The aim is the biaxial strain in the (001) plane at which the density of Cu2B2SeS3 (C2) comes to 4.725 g/cm³, within 0.010 g/cm³. The runs use PBEsol in the unnamed code. Calculations are available only at -2, -1, 0, +1 and +2 %.

A first calculation at +1 % returns 4.612 g/cm³. It is known that stretching a crystal usually lowers its density. The value so far is too low, so the search continues with -1 %, which yields 4.724 g/cm³. That result meets the target of 4.725 g/cm³ within the tolerance. The search stops after two runs.